# Matching a required static permittivity within crystals that contain potassium

This entry records a search among 10 crystals that contain potassium for one with a static permittivity of 5.56, within 0.30. Candidates are calculated one after another with PBEsol, using VASP.

Previously calculated values of the band gap are as follows for each candidate.

```
candidate  structure  band gap (eV)
KH         rock salt           3.25
KNaTe         P4/nmm           1.96
KAlF4           Cmmm           6.65
K3BrCl2        P-3m1           4.53
K4ICl3         Pm-3m           4.52
KI         rock salt           3.86
KLiZnTe2       I-4m2           1.51
K2SrTa2O7     I4/mmm           2.03
K2CaMgF6       Fm-3m           6.68
Rb2KNaS6          Cm           1.30
```

Candidates are picked using a trend seen in earlier results for crystals that contain potassium, where a larger band gap mostly goes with a lower static permittivity. KH is tried first and gives 7.79. The result exceeds the target, so a crystal with a larger band gap is needed. K4ICl3, with 4.52 eV, gives 7.18. Too high, so K3BrCl2 is chosen next for its larger band gap of 4.53 eV. Its result is 5.26. The search is complete after three runs, as this is the crystal sought.